### Crystals of space group P2/m screened by shear modulus

Among 14 crystals of space group P2/m, a crystal with a shear modulus of 99.96 GPa, within 2.00 GPa, was sought. Candidates were calculated one after another with SevenNet-l3i5 in SevenNet.

The following table gives the volume per atom of the candidates, as found in earlier calculations.

```
candidate  volume per atom (Å³)
Hf2TiTaO8                  12.1
CoNi4Ru3                   12.0
ZrCrAgTe4                  28.5
CoNiRu2                    12.6
HfIrRu2O8                  11.3
Fe3NiSb4                   17.1
YAl2InN4                   11.1
Co2CuPt                    12.5
Fe2CoNi                    11.3
TiRu3O8                    10.7
FeCo2Pt                    12.6
YAl2GaN4                   10.3
HfZn4SnO8                  12.1
Mg4HfSnO8                  11.6
```

In earlier results for crystals of space group P2/m, those with a larger volume per atom had mostly shown a lower shear modulus. The candidates were selected on this basis.

YAl2InN4 was calculated first and gave 87.37 GPa. The result fell short of the target, and YAl2GaN4, whose volume per atom was 10.3 Å³, was chosen for its smaller volume per atom. It gave 100.58 GPa. This was the crystal that had been looked for, and the search ended.